Objective: find the strain along a shortest lattice vector under uniaxial stress at which the mean nearest-neighbour distance of ZrSiTe (single layer) reaches 2.8002 Å, within 0.0007 Å. Method: r2SCAN calculations in GPAW 26.7.0. Only the settings 0, +1, +2 and +3 % can be run.

Run 1 at +2 %: 2.7950 Å.

Stretching a crystal usually moves its atoms apart. With the value too low, this points to +3 % as the next setting. Result: 2.7999 Å.

This satisfies the tolerance, so no further runs are needed. Total: two runs.